# Share of Na replaced by Li needed to reach a target band gap in NaCl (rock salt)

For NaCl (rock salt), the question is which share of Na replaced by Li gives a band gap of 5.92 eV, within 0.07 eV. Calculations with rSCAN, run in Quantum ESPRESSO, are used to answer it. Before these calculations, the structures had been relaxed with another method, r2SCAN. Calculations are available only at the following settings: 0, 25, 50, 75 and 100 %.

The search starts at 25 %, and the value there is 6.06 eV.

Since the result is too high and a single run gives no direction, the next calculation is at 50 %. The result is 6.30 eV.

From the last two runs, a linear estimate places the target at roughly 10 %. The next run is at 0 %, the closest available setting, and yields 5.89 eV.

This is within the tolerance, so the search ends here.

The table below lists every run described above, in the order in which it was carried out.

| share replaced (%) | band gap (eV) |
|---|---|
| 25 | 6.06 |
| 50 | 6.30 |
| 0 | 5.89 |